This section describes a search among 14 crystals that contain zinc for a formation energy of -1.689 eV/atom (tolerance 0.080 eV/atom). Candidates were calculated sequentially with r2SCAN in VASP.

Each candidate's mean nearest-neighbour distance is already known from earlier calculations, and the values are tabulated as follows.

| candidate | structure | mean nearest-neighbour distance (Å) |
|---|---|---|
| MgZnO2 | R3m | 1.967 |
| Mg3Zn3SeO5 | R32 | 2.004 |
| ZnNiS4 | P2_1/c | 2.172 |
| MgZn3S4 | P-43m | 2.353 |
| ZnCdSn2O6 | R3 | 2.065 |
| Mg4ZnCdO6 | P-3m1 | 2.128 |
| Zn2PHO5 | P-1 | 1.510 |
| ZnCd2Te2Se | Imm2 | 2.671 |
| Mg3ZnTeSe3 | Imma | 2.706 |
| ZnCd2HgTe4 | Pm | 2.749 |
| Mg2ZnCd2O5 | Cm | 2.014 |
| ZnCu2PbTe4 | Aem2 | 2.625 |
| ZnIn2GeO6 | P-6m2 | 1.957 |
| ZnHgTeS | Pmm2 | 2.510 |

Previous results for crystals that contain zinc show a general tendency for the formation energy to be higher when the mean nearest-neighbour distance is larger, and candidates were chosen with this in mind.

1. The calculation for MgZnO2, the first candidate, gives -2.280 eV/atom.
2. The value lies below the target. The next candidate, ZnNiS4, has a larger mean nearest-neighbour distance of 2.172 Å and yields -0.398 eV/atom.
3. The last two results, connected by a straight line, point to a mean nearest-neighbour distance of around 2.031 Å. Of those remaining, Mg2ZnCd2O5 lies nearest at 2.014 Å and yields -1.951 eV/atom.
4. A straight line through the last two results puts the target at a mean nearest-neighbour distance of about 2.041 Å. Of the remaining candidates, ZnCdSn2O6 comes closest (2.065 Å), and it gives -1.698 eV/atom.

This crystal meets the requirement, and no further candidates were examined.